Which of 12 films that contain silver has a work function of 4.384 eV, within 0.080 eV? The work function is calculated with PBEsol in VASP, one candidate at a time. Candidates and their mean nearest-neighbour distance, known from earlier calculations:

| candidate | crystal structure | film | mean nearest-neighbour distance (Å) |
|---|---|---|---|
| CuAgO4(110) | Imma | 6.1 Å | 1.882 |
| Ca2GaAg(010) | Amm2 | 6.1 Å | 2.866 |
| BaAgBi(11-20) | P6_3/mmc | 7.4 Å | 3.004 |
| Ti3Ag(0001) | P6_3/mmc | 4.8 Å | 2.742 |
| AlInCoAg(110) | – | 8 Å, In at the surface | 2.518 |
| ScAg(110) | CsCl type | 14.4 Å | 2.855 |
| Zr2Ag(001) | I4/mmm | 6.0 Å | 2.937 |
| MgAg(10-10) | R-3m | 6.1 Å | 2.790 |
| AgO(101) | – | 8 Å, O at the surface | 2.044 |
| AgPt(11-20) | R-3m | 9.7 Å | 2.706 |
| Li3Ag(0001) | P6_3/mmc | 9.3 Å | 2.731 |
| LiCdAgSn2(001) | – | 10 Å, Cd at the surface | 2.767 |

Earlier results for films that contain silver show that those with a larger mean nearest-neighbour distance mostly have a smaller work function. This guides the choice here. The search starts with Ti3Ag(0001), which gives 4.276 eV. Too low, so next is Li3Ag(0001), with its smaller mean nearest-neighbour distance (2.731 Å). It comes out at 3.461 eV. For Li3Ag(0001), the result moved away from the target. Mean nearest-neighbour distance does not tell the whole story, so the search continues. To bring the value up, AlInCoAg(110) follows, whose mean nearest-neighbour distance of 2.518 Å is smaller. Result: 4.431 eV. That matches the target of 4.384 eV, so this is the crystal sought. The search ends after three runs.